**Search for a prescribed substitution energy among tin-doped crystals**

The target is a substitution energy of -0.4 eV within 0.1 eV. Candidates are 16 tin-doped crystals, calculated successively with SevenNet-0+D3(BJ) in SevenNet 0.13.0.

From earlier calculations, the candidates have the following distances to the site's neighbours:

```
candidate    crystal structure                                                                defect  mean distance to neighbours (Å)
BiSBr                     Pnma                                            Sn-doped, cell of 24 atoms                             2.86
MgAl2C2                  P-3m1                                            Sn-doped, cell of 30 atoms                             2.17
Al3GaO6                     R3                                            Sn-doped, cell of 40 atoms                             2.07
SbTe                     P-3m1                                            Sn-doped, cell of 48 atoms                             3.11
Sc2InN3                  P-3m1                                            Sn-doped, cell of 36 atoms                             2.22
Ga2InP3                   P3m1                                            Sn-doped, cell of 24 atoms                             2.54
Ga2TeSe                    R3m                                            Sn-doped, cell of 28 atoms                             2.70
Al2AsP                     R3m  Sn-doped, +1.2% biaxial strain in the (0001) plane, cell of 28 atoms                             2.60
CrSi2                   P6_422                                            Sn-doped, cell of 27 atoms                             2.61
Bi3SbTe3Se3                 Cm                                            Sn-doped, cell of 30 atoms                             3.04
Al2GaInO6                   R3                                            Sn-doped, cell of 40 atoms                             2.12
Bi3SbTe5Se                  P1                                            Sn-doped, cell of 30 atoms                             3.09
In3SbAs2                 I-4m2                                            Sn-doped, cell of 30 atoms                             2.75
MoSeS                     C2/m                                            Sn-doped, cell of 24 atoms                             2.58
CdP2                    Pna2_1                                            Sn-doped, cell of 24 atoms                             2.52
Al4As3P                  P-43m                                            Sn-doped, cell of 32 atoms                             2.60
```

Earlier results show that tin-doped crystals with a larger distance to the site's neighbours mostly have a lower substitution energy. The selection follows this trend. The first candidate, Sn-doped Al4As3P, gives 0.9 eV. The value is too high. Sn-doped BiSBr, with a larger distance to the site's neighbours (2.86 Å), gives 0.1 eV. Joining the last two results by a straight line gives a distance to the site's neighbours of about 3.02 Å for the target. Sn-doped Bi3SbTe3Se3, with 3.04 Å, is nearest and gives -0.1 eV. This is too high, so a crystal with a larger distance to the site's neighbours follows: Sn-doped SbTe (3.11 Å), giving -0.3 eV. This crystal is the one sought, and the search ends.